The volume per atom of AlFe (CsCl type) is to be brought to 12.436 Å³ (tolerance 0.010 Å³) by varying the biaxial strain in the (001) plane. Each run uses MEAM in LAMMPS. The calculations can be done at -1.2, 0, +1.2 and +2.4 % and at no other settings.

At -1.2 % the first run gives 12.387 Å³.

The value is too low. Stretching a crystal usually gives it more volume, so the search moves to +1.2 %, which gives 12.540 Å³.

Straight-line estimate: -0.4 %. Next run at the nearest available setting, 0 %. Result 12.438 Å³.

The target was 12.436 Å³, and this result is within tolerance. Done.